The task is to find which of 10 crystals that contain palladium has a Sommerfeld coefficient of 2.3 mJ/(K²·mol of atoms), within 0.2 mJ/(K²·mol of atoms). We shall calculate the Sommerfeld coefficient with PBEsol+DMFT in w2dynamics, taking one candidate after another. Before these calculations, the crystal structures were relaxed with a different method, r2SCAN. DMFT describes the paramagnet at 600 K.

Earlier calculations provide the following values of the quasiparticle mass enhancement for the candidates.

| candidate | mass enhancement |
|---|---|
| Co3Ni3Pd (R3m) | 2.75 |
| PdPt3Te5Se3 (R3) | 1.01 |
| AuPd3 (I4/mmm) | 1.20 |
| AuPd2 (fluorite) | 1.17 |
| AuPd3 (Cmmm) | 1.21 |
| AgAuPdSn2 (P3m1) | 1.00 |
| In3NiPd (P3m1) | 1.13 |
| In7Au4Pd (P-43m) | 1.00 |
| Nb3Pd (Cmmm) | 1.11 |
| Pd4Mo (I4/m) | 1.22 |

Among crystals that contain palladium, a larger quasiparticle mass enhancement has mostly gone with a larger Sommerfeld coefficient in earlier results, and this helps us decide what to try next.

First, Co3Ni3Pd: the calculation gives 19.0 mJ/(K²·mol of atoms). Too high. Following the rule of thumb, we move to a smaller quasiparticle mass enhancement and try AuPd2 (1.17), which gives 3.9 mJ/(K²·mol of atoms). That is too high, so we pick a crystal with a smaller quasiparticle mass enhancement: PdPt3Te5Se3, whose quasiparticle mass enhancement is 1.01. It gives 1.1 mJ/(K²·mol of atoms). A linear estimate from the last two results suggests a quasiparticle mass enhancement of about 1.08. Among those left, Nb3Pd is nearest at 1.11. Its result is 2.3 mJ/(K²·mol of atoms). That is close enough to the target of 2.3 mJ/(K²·mol of atoms), so the search ends with this crystal.